## Adjustment of the volume per atom for a chosen pressure of Al2O (antifluorite)

This section determines the volume per atom at which Al2O (antifluorite) has a pressure of -1.2 GPa, to within 0.3 GPa, using PBEsol calculations in VASP 6.6.1. I could run the calculations only at the following settings: 14.596, 15.056, 15.517 and 16.439 Å³.

The first run, at 14.596 Å³, gave 0.8 GPa. The last result was too high, and because a smaller volume means a higher pressure, the following run used 15.056 Å³. It returned -1.3 GPa. With this value inside the tolerance, I ended the search, having made two runs. Between the runs, the value of -1.2 GPa would be met exactly at roughly 15.034 Å³.